**Finding the biaxial strain in the (001) plane that gives Sn4PbS5 (I4/mmm) the wanted density**

The density of Sn4PbS5 (I4/mmm) depends on the biaxial strain in the (001) plane. Target: 5.96 g/cm³, tolerance 0.02 g/cm³. Each run is a PBEsol calculation in VASP 6.6.1. Results can be obtained only for -1.5, -0.75, 0, +0.75 and +1.5 %.

At 0 %, the first calculation gives 5.80 g/cm³. The value so far is too low. Since stretching a crystal usually lowers its density, the next setting is -0.75 %. It gives 5.88 g/cm³. A straight line through the last two runs reaches the target at about -1.50 %. The nearest available setting is -1.5 %. It gives 5.96 g/cm³. This is within the tolerance. The search ends after three runs.